The aim is to find the pressure at which Cu3SbS4 (I-42m) has a lattice parameter a of 5.2622 Å, within 0.0100 Å. The lattice parameter a is calculated with PBEsol in VASP. Runs are possible only at the following settings: 0, 4, 8 and 12 GPa.

The first run, at 0 GPa, gives 5.3421 Å. With the result too high, the search turns to the side indicated by physics: pressure usually shortens the lattice parameters. Accordingly, 8 GPa is run next and returns 5.2026 Å. A straight line through the two latest results gives about 4.6 GPa. The nearest setting that can be used is 4 GPa. It gives 5.2654 Å. This is within the tolerance of the target, and the search stops after three runs.

All runs are collected in the following table in chronological order.

```
pressure (GPa)   a (Å)
0               5.3421
8               5.2026
4               5.2654
```